Among 10 crystals that contain gallium, we look for a mean nearest-neighbour distance of 1.9439 Å, within 0.0200 Å, by computing one candidate at a time with optB86b-vdW in VASP 6.6.1. For every candidate, the mean atomic mass is already known and appears in the table below.

<table>
<tr><th>candidate</th><th>mean atomic mass (u)</th></tr>
<tr><td>HfGa5Co (P4/mmm)</td><td>83.7</td></tr>
<tr><td>Mn3GaCo3Sn (P4mm)</td><td>66.3</td></tr>
<tr><td>GaN (zinc blende)</td><td>41.9</td></tr>
<tr><td>AlGa3P4 (P3m1)</td><td>45.0</td></tr>
<tr><td>GaAgTe2 (P-4m2)</td><td>108.2</td></tr>
<tr><td>Hf2GaC (R-3m)</td><td>109.7</td></tr>
<tr><td>V2GaC (R-3m)</td><td>45.9</td></tr>
<tr><td>GaInAs2 (R3m)</td><td>83.6</td></tr>
<tr><td>AlGaSbAs (R3m)</td><td>73.3</td></tr>
<tr><td>Ga4Sb3As (Amm2)</td><td>89.9</td></tr>
</table>

The choice follows a trend from earlier results: among crystals that contain gallium, a higher mean atomic mass mostly comes with a larger mean nearest-neighbour distance.

For Hf2GaC, the first candidate, the calculation gives 2.4258 Å. The result lies above the target, which points to V2GaC with its lower mean atomic mass of 45.9 u. It yields 2.1852 Å. This is too high, so we turn to a crystal with a lower mean atomic mass: GaN, with a mean atomic mass of 41.9 u, gives 1.9574 Å. With this result inside the tolerance, the search identifies this crystal and concludes after three runs.